The task was to find the biaxial strain in the (001) plane that brought the mean nearest-neighbour distance of NiPdRh4S8 (F-43m) to 2.325 Å, within 0.002 Å. Each run was a PBE calculation done in Quantum ESPRESSO. We could only run calculations at -2.4, -1.2, 0, +1.2 and +2.4 %, so we limited the search to these settings.

We started at -1.2 % and got 2.295 Å. We were too low at this stage. Since stretching a crystal usually moves its atoms apart, we moved to 0 %, on the side that should correct this. That run gave 2.304 Å. A straight line through the last two runs reached the target at about +2.8 %. The nearest setting available was +2.4 %, which gave 2.324 Å. Since this was close enough to the target of 2.325 Å, no further runs were needed.